The aim is to find the biaxial strain in the (001) plane at which NiAuSn8 (C222) has a density of 8.55 g/cm³, to within 0.02 g/cm³. The runs use r2SCAN in the unnamed plane-wave code. Only a fixed set of settings can be run here: -2, -1, 0, +1 and +2 %.

The search begins at 0 %, with a result of 8.31 g/cm³. We are too low at the moment. Since stretching a crystal usually lowers its density, −1 % is the sensible next step. It comes out at 8.43 g/cm³. A linear estimate from the last two points puts the target near −2.0 %. We run the closest available setting, −2 %, and get 8.56 g/cm³. That matches 8.55 g/cm³ within the tolerance, so no more runs are needed.